Using LAK in VASP, we searched for the share of Ge replaced by P at which the density of states near the Fermi level of GeSn (R-3m) equalled 0.192 states/eV per atom within 0.008 states/eV per atom. Before these calculations, the crystal structures had been relaxed with PBEsol. The available settings were 0, 7.14, 12.5 and 25 %, and no calculations were made between or beyond them.

At 0 %, the first calculation gave 0.023 states/eV per atom.

With the first run at the end of the available range and its result too low, every remaining candidate lay on one side. We took 12.5 % next and obtained 0.159 states/eV per atom.

The last step went the right way but not far enough, so the next run was made further on, at 25 %. It gave 0.187 states/eV per atom.

The run at 25 % gave 0.187 states/eV per atom, which was within the tolerance, so the search ended there.